For TiNiSi2 (P4/mmm), we vary the biaxial strain in the (001) plane until the strain normal to the plane matches -2.5 % within 0.3 %. All runs use PBEsol in GPAW. The available settings are limited to -3, -1.5, +1.5 and +3 %.

A first run at -3 % gives a value of 2.5 %.

We know that a crystal that is stretched in a plane usually gets thinner across it. As the present value is too high, the search continues with +1.5 % and obtains -1.3 %.

A straight line through the last two runs reaches the target at about +2.9 %. The nearest available setting is +3 %, which gives -2.6 %.

The result meets the target of -2.5 % within the tolerance, so the search stops after three runs.